This entry documents a search for the biaxial strain in the (111) plane at which AlCo (CsCl type) attains a density of 5.78 g/cm³ (tolerance 0.01 g/cm³), using BLYP in VASP. Calculations are available only at the following settings: 0, +0.75, +1.5 and +2.25 %.

A first calculation at 0 % gives 5.98 g/cm³. As stretching a crystal usually lowers its density, and the value obtained so far was too high, the search continued with +0.75 %. The result was 5.91 g/cm³. On a straight line through the last two results, the target lies at approximately +2.14 %. At +2.25 %, the closest available setting, the value is 5.78 g/cm³. The result is close enough to 5.78 g/cm³, so no further runs are needed. The search took three runs.

For reference, every run described above is collected in the table below, in chronological order.

| strain (%) | density (g/cm³) |
|---|---|
| 0 | 5.98 |
| 0.75 | 5.91 |
| 2.25 | 5.78 |